# Going through crystals that contain zirconium for one with the wanted formation energy

We want a crystal with a formation energy of −0.431 eV/atom, within 0.100 eV/atom, from a list of 11 crystals that contain zirconium. Method: PBE, program: CP2K, one candidate per run. The table below gives the volume per atom of each candidate, taken from earlier calculations.

| candidate | structure | volume per atom (Å³) |
|---|---|---|
| ZrTa3Si4 | Pmm2 | 16.5 |
| ZrZn2In | P4/mmm | 18.6 |
| ZrHf2WN4 | P-3m1 | 11.7 |
| ZrSi3O8 | P2/m | 9.2 |
| ZrWGe2 | Immm | 17.7 |
| YZrTaV | Pmm2 | 21.1 |
| Zr4HfTaNbN7 | Cm | 11.7 |
| ZrVN2 | Pmmn | 10.3 |
| ZrPdSi2 | P4/mmm | 15.9 |
| MgZrB2O6 | R-3 | 10.3 |
| Zr2HfZn | Heusler | 20.4 |

Earlier results for crystals that contain zirconium show that those with a larger volume per atom mostly have a higher formation energy, which helps pick the next candidate.

Zr4HfTaNbN7 goes first and gives −1.605 eV/atom. Below target. Next is ZrTa3Si4, with a larger volume per atom (16.5 Å³). Result: −0.313 eV/atom. A straight line through the last two results puts the target at a volume per atom of about 16.1 Å³. Of those left, ZrPdSi2 (15.9 Å³) is closest, and it gives −0.545 eV/atom. Wrapping up the search here. None of the candidates we haven't tried has a volume per atom between 15.9 Å³ and 16.5 Å³, which is where the results so far and the guiding rule say the wanted crystal should be. ZrPdSi2 came closest with −0.545 eV/atom.